Finding a crystal with a chosen density among crystals that contain platinum

I want to find, among 15 crystals that contain platinum, one with a density of 17.56 g/cm³, within 0.60 g/cm³. I compute the candidates one after another with PET-OMat-S in UPET.

The mean atomic mass is already known for each candidate:

```
candidate,mean atomic mass (u)
AuPt (WC type),196.0
Mn2Fe4CoPt (P4/mmm),73.4
ZrPt2SnS8 (C2/m),71.4
AlGaPt (R-3m),97.3
Al8Cu3Pt (C222),50.1
FePt3 (Cmmm),160.3
MnPtO3 (R3c),59.6
K2PtH4 (I4/mmm),39.6
Hg2Pt (antifluorite),198.8
AuPt (P4/mmm),196.0
Fe2NiPdPt2 (Cm),111.2
PtGeO2 (R-3m),74.9
Al6Co3AgPt2 (P-3m1),69.7
Fe2CoPt (R3m),91.4
CrCoPt2O4 (P-1),70.6
```

In earlier results for crystals that contain platinum, the ones with a higher mean atomic mass have mostly shown a higher density. This guides which candidate I try next.

For the first candidate, ZrPt2SnS8, the result is 5.32 g/cm³. The value is below the target. I move to AuPt (WC type), whose mean atomic mass is higher (196.0 u), and obtain 19.47 g/cm³. The value is above the target. I move to FePt3, whose mean atomic mass is lower (160.3 u), and obtain 17.87 g/cm³. The result is close enough to 17.56 g/cm³, so this crystal is my answer.